Using the share of Si replaced by Ti to bring the density of SiO2 (P3_121) to a chosen value

We used Quantum ESPRESSO 7.5 with PBEsol to work out which share of Si replaced by Ti gave SiO2 (P3_121) a density of 2.32 g/cm³, allowing 0.02 g/cm³ either way. Only the settings 0, 33.3, 66.7 and 100 % are admissible for the calculations.

Our first try was at 33.3 %, which came out at 2.52 g/cm³. The value was above the target, but a single point did not show the direction, so we tried 66.7 % next and got 2.31 g/cm³.

This result was close enough to the target of 2.32 g/cm³, and the search ended after two runs. For exactly 2.32 g/cm³, interpolating between the runs gave a setting of about 65.1 %.